# Pressure as a handle on the change in volume per atom of InTe (rock salt)

Using r2SCAN in the unnamed code, we vary the pressure for InTe (rock salt) until its change in volume per atom comes to -9.446 %, within 0.400 %. We can run the calculations at 2, 4, 6 and 8 GPa, and at no other settings.

The search begins with a run at 8 GPa, which gives -11.794 %.

Since the first run already used a setting at the edge of the range and gave too low a value, only one direction is left. The run with 6 GPa gives -9.523 %.

The run at 6 GPa gives -9.523 %, which meets the target of -9.446 %. This took two runs.